**Setting the product of resistivity and mean free path of Cu (fcc) through the pressure**

The aim here is to find the pressure that gives Cu (fcc) a product of resistivity and mean free path of 6.775 ×10⁻¹⁶ Ω m² within 0.006 ×10⁻¹⁶ Ω m². All calculations were done with PW91 in VASP 6.6.1. Only 0, 1.5, 3 and 4.5 GPa can be used as settings.

A first run at 1.5 GPa results in 6.735 ×10⁻¹⁶ Ω m². The result falls short of the target, but from one run I cannot tell whether to increase or decrease the setting. A second run at 3 GPa gives 6.695 ×10⁻¹⁶ Ω m². A straight line through the last two runs reaches the target at about 0.0 GPa. The nearest available setting is 0 GPa, which gives 6.779 ×10⁻¹⁶ Ω m². This falls within the tolerance, which ends the search after three runs.